We determine, through calculations with r2SCAN in VASP, the pressure at which the Fermi velocity of GeSn (I-4m2) equals 13.12 ×10⁵ m/s within 0.03 ×10⁵ m/s. Because the runs could be performed only at 0, 2, 4 and 6 GPa, the search for the wanted value is restricted to these settings.

We begin at 4 GPa, which yields 13.35 ×10⁵ m/s. Since the value is too high and one point gives no direction, we try 0 GPa next, which yields 12.87 ×10⁵ m/s.

Following a linear estimate of about 2.1 GPa from the last two runs, we take the closest available setting, 2 GPa, which gives 13.13 ×10⁵ m/s. The result falls within the tolerance, which ends the search after three runs.